# Screening of films with (100) faces that contain tungsten by surface energy

This section describes a search among 14 films with (100) faces that contain tungsten for a surface energy of 2.9 J/m², with a tolerance of 0.1 J/m². Calculations are performed with PET-OMat-S in UPET 0.3.1, one candidate at a time. Below, each candidate is listed with its mean nearest-neighbour distance from earlier calculations.

| candidate | crystal structure | film | mean nearest-neighbour distance (Å) |
|---|---|---|---|
| W2Mo3(100) | C2/m | 12.8 Å | 2.641 |
| TaW2Mo2(100) | C2/m | 19.4 Å | 2.691 |
| Ni4WMo(100) | C2/m | 11.4 Å | 2.538 |
| TiNi4W(100) | C2/m | 11.7 Å | 2.526 |
| TiW4(100) | C2/m | 19.4 Å | 2.670 |
| Ta2W2CN3(100) | Imm2 | 5.8 Å | 2.096 |
| Hf3WO8(100) | Cmmm | 10.2 Å | 2.024 |
| NbW8(100) | I4/mmm | 4.8 Å | 2.642 |
| Ta2W(100) | Fmmm | 4.8 Å | 2.657 |
| TaWMo(100) | Fmm2 | 4.8 Å | 2.568 |
| RuWO4(100) | P-42_1m | 4.8 Å | 1.896 |
| Nb5W2(100) | I4/mmm | 6.4 Å | 2.713 |
| W3Si4Ge2(100) | C2/m | 8.0 Å | 2.579 |
| WO3(100) | P4/ncc | 13.2 Å | 1.867 |

In earlier results for films with (100) faces that contain tungsten, the surface energy is mostly higher when the mean nearest-neighbour distance is larger. The selection of candidates is based on this.

For TiW4(100), the first candidate, the calculated surface energy is 3.3 J/m².

This result is above the target, so a crystal with a smaller mean nearest-neighbour distance is taken next: TiNi4W(100), whose mean nearest-neighbour distance is 2.526 Å. It gives 2.4 J/m².

Drawing a straight line through the last two points, the target should sit near a mean nearest-neighbour distance of 2.606 Å. W3Si4Ge2(100) is nearest among those left, with 2.579 Å, and comes out at 1.8 J/m².

The result for W3Si4Ge2(100) moved away from the target, contrary to the rule of thumb, which shows that the mean nearest-neighbour distance is not the only factor. The search is continued. A larger mean nearest-neighbour distance is sought in the next candidate because the last result lies below the target. This leads to Ta2W(100), with 2.657 Å, which gives 2.9 J/m².

This crystal is therefore accepted as the one looked for, and the search is concluded.